## Density of Co5Pd (Amm2) as a function of biaxial strain in the (001) plane

For Co5Pd (Amm2), the biaxial strain in the (001) plane is to be found at which the density equals 9.610 g/cm³ to within 0.030 g/cm³. The question is answered by calculations with PBEsol, using VASP. No settings other than -1.5, 0, +1.5 and +3 % were considered in the calculations.

At 0 %, the first run yields 9.945 g/cm³. The next run used +1.5 %, which gave 9.766 g/cm³. This setting was chosen on the side indicated by physics, since stretching a crystal usually lowers its density and the preceding value was too high. A straight line through the last two runs reaches the target at about +2.8 %. The nearest available setting is +3 %, which gives 9.590 g/cm³. The target 9.610 g/cm³ is thereby reached within the tolerance, and no further runs were made.